## Screening crystals of space group I-4m2 that contain nitrogen for a specified elastic constant C33

The target is an elastic constant C33 of 249.0 GPa, within 10.0 GPa, among 8 crystals of space group I-4m2 that contain nitrogen. Calculations with PBEsol in the unnamed plane-wave code were done for one candidate at a time. The following table shows the formation energy of each candidate, which was obtained in earlier calculations.

```
candidate   formation energy (eV/atom)
Ga3In2N5                       -0.3006
GaIn2As2N                      -0.0338
Nb4CN2                         -0.9747
TiMoN                          -0.9456
TiAlN                          -0.8652
Hf2TiTaN4                      -1.6790
AlGa2In2N5                     -0.4733
YSc2InN4                       -1.3891
```

In earlier results for crystals of space group I-4m2 that contain nitrogen, the formation energy and the elastic constant C33 mostly move in opposite directions, with a higher formation energy going with a lower elastic constant C33, and this guided the choice. The calculation for TiMoN, the first candidate, gives 291.3 GPa. The value is above the target, so the next candidate has a higher formation energy. This is TiAlN (-0.8652 eV/atom), which gives 248.0 GPa. This is close enough to 249.0 GPa to meet the tolerance, so this crystal is the one that was wanted.